# In7As3P4 (Cm) and biaxial strain in the (001) plane: a step-by-step search for a wanted density

This search asks which biaxial strain in the (001) plane gives In7As3P4 (Cm) a density of 5.253 g/cm³, with a tolerance of 0.010 g/cm³. The answer comes from a series of calculations with PBEsol in GPAW 26.7.0. Only -1.2, 0, +1.2 and +2.4 % are available as settings for the runs, and any answer must be chosen from among them.

The first run is made at +2.4 % and gives a value of 5.011 g/cm³. Because the current value is too low, we need to push it the other way. Here a basic physical fact helps: stretching a crystal usually lowers its density. Following it, we choose 0 % and obtain 5.174 g/cm³. Using a straight line through the last two points, we estimate that the target lies at about -1.2 %. The run at -1.2 %, the nearest available setting, yields 5.255 g/cm³. This is close enough to 5.253 g/cm³ to count as a match, so no further runs are needed. In total we made three runs.